Finding the biaxial strain in the (0001) plane that gives Zr2HfNb2N5 (R3m) a chosen mean nearest-neighbour distance

Calculations with MACE-MPA-0 in MACE 0.3.16 determine the biaxial strain in the (0001) plane that brings the mean nearest-neighbour distance of Zr2HfNb2N5 (R3m) to 2.2506 Å within 0.0008 Å. The available settings are limited to -1.6, -0.8, 0, +0.8 and +1.6 %.

The first run, at −0.8 %, gives 2.2424 Å. The value so far is too low. Since stretching a crystal usually moves its atoms apart, the next setting is +0.8 %, which gives 2.2509 Å.

That matches 2.2506 Å within tolerance, and the search stops here, after two runs. Interpolation between runs puts exactly 2.2506 Å at about +0.744 %.